How a crystal with a target shear modulus is picked out from crystals that contain gallium

The question is which of 16 crystals that contain gallium has a shear modulus of 86.38 GPa, within 4.00 GPa. It is answered by calculating the shear modulus of the candidates one by one, with r2SCAN+D3(BJ) in the unnamed plane-wave code.

The formation energy of each candidate is known from earlier calculations and is listed in the following table.

| candidate | formation energy (eV/atom) |
|---|---|
| Ga4TeSe2S (Cm) | -0.62 |
| Al3Ga2InN6 (P31m) | -1.06 |
| Ga4SeS3 (Cm) | -0.79 |
| GaInGe2Te6 (P312) | -0.21 |
| YScGaN3 (P3m1) | -1.43 |
| GaSe (P-6m2) | -0.68 |
| Ga4Se3S (P3m1) | -0.71 |
| Ga2SeS (Cm) | -0.75 |
| Sc3Zn2GaO8 (R-3m) | -2.90 |
| Ga2SeS (P-6m2) | -0.75 |
| GaGeTe3 (P-31m) | -0.16 |
| Al2Ga3InN6 (C2/m) | -0.54 |
| GaSe (R3m) | -0.68 |
| ScGaAu2S4 (P-3m1) | -1.00 |
| Ga4TeSe2S (P3m1) | -0.61 |
| Ga2TeSe (P-6m2) | -0.52 |

Among crystals that contain gallium, a higher formation energy has mostly been found together with a lower shear modulus in earlier results. The search is guided by this rule.

1. The search is started with Ga2SeS (P-6m2). Its shear modulus comes out as 20.79 GPa.
2. A lower formation energy should bring the value up, so YScGaN3 is chosen, with -1.43 eV/atom. Its result is 87.79 GPa.

The crystal that was sought has thus been found.